The aim of this part is to find the share of Br replaced by Cl at which the mean nearest-neighbour distance of MgZnBr4 (single layer) reaches 2.62 Å, to within 0.01 Å, using PBEsol calculations in the unnamed code. Only the settings 0, 12.5, 75 and 100 % were available for the runs.

Starting at 12.5 %, the calculation returns 2.57 Å. This is too low, and one run alone does not show which way to go, so a second run was made at 100 %, which gives 2.46 Å. The last step went in the wrong direction, so the next run was made on the other side at 0 %, which gives 2.62 Å. This value is sufficiently close to the target, and so no further runs were needed.